For CdAgIrSn (P2_1), the biaxial strain in the (100) plane is varied until the in-plane stress is 2.4 GPa within 0.3 GPa. Each run is a PET-OMAD-S calculation in UPET. Possible settings: -1.6, -0.8, +0.8 and +1.6 % only.

Starting at −1.6 %: −3.0 GPa. Next run: +0.8 %, chosen because the value is too low and more stretching needs more tensile stress. It gives 1.4 GPa. The last two runs give a linear estimate of about +1.35 %. Nearest available: +1.6 %, with 2.5 GPa. Target reached within the tolerance after three runs, so no further runs are needed.